Among 11 crystals of space group F-43m, a crystal is sought whose Fermi velocity lies within 0.200 ×10⁵ m/s of 4.012 ×10⁵ m/s. The Fermi velocity is obtained candidate by candidate from PBEsol calculations in Quantum ESPRESSO 7.5. For each candidate, the mean nearest-neighbour distance has been determined in earlier calculations. These values are as follows.

```
candidate,mean nearest-neighbour distance (Å)
MnAlCoSi,2.42
ScAlCdAg,2.87
Cu2Te,2.58
MnNiRhPb,2.69
ZrCuHg2,2.87
Li2AgSn,2.80
ScAlCdCu,2.79
TaRuWMo,2.71
LiInPtPb,2.90
Zn2CdPb,3.00
ScAlCdAu,2.87
```

Earlier results for crystals of space group F-43m show that those with a larger mean nearest-neighbour distance mostly have a higher Fermi velocity, and this guides the choice of candidates.

The search started from ScAlCdAg, for which the calculated Fermi velocity is 6.395 ×10⁵ m/s. Since the value exceeds the target, the next candidate was chosen with a smaller mean nearest-neighbour distance. This is MnNiRhPb, at 2.69 Å, and the result was 4.020 ×10⁵ m/s. This crystal meets the requirement, and the search is accordingly closed.